The aim here is to find the thickness of a film with (010) faces at which the electron affinity of Cd4Se3S (Cm) reaches 4.135 eV, within 0.030 eV. This is done with calculations using PBE in Quantum ESPRESSO. No settings other than 4.3, 6.5, 8.7 and 10.8 Å can be used in the calculations.

The search starts at 10.8 Å, where the result is 4.411 eV. Since the first result was too high and it came from the setting at the very end of the range, the search had to move in the only direction left. This led to 8.7 Å, which gave 4.315 eV.

The result is closer but still short of the target, so the next run is at 6.5 Å, further in the same direction. It gives 4.130 eV. The result is within the tolerance, so the search is complete after three runs.